### Adjustment of biaxial strain in the (001) plane to reach a target mean nearest-neighbour distance in Ga4As3P (I-42m)

To establish the biaxial strain in the (001) plane that gives Ga4As3P (I-42m) a mean nearest-neighbour distance of 2.4206 Å, within 0.0020 Å, a series of PET-OMat-S calculations is run in UPET 0.3.1. Calculations are available only at -4.5, -3, -1.5 and 0 %.

The first run, at 0 %, gives 2.4343 Å.

Because stretching a crystal usually moves its atoms apart, a value that is too high points to -1.5 % as the next setting. This run gives 2.4203 Å.

This satisfies the tolerance. The search therefore ends, having required two runs in total.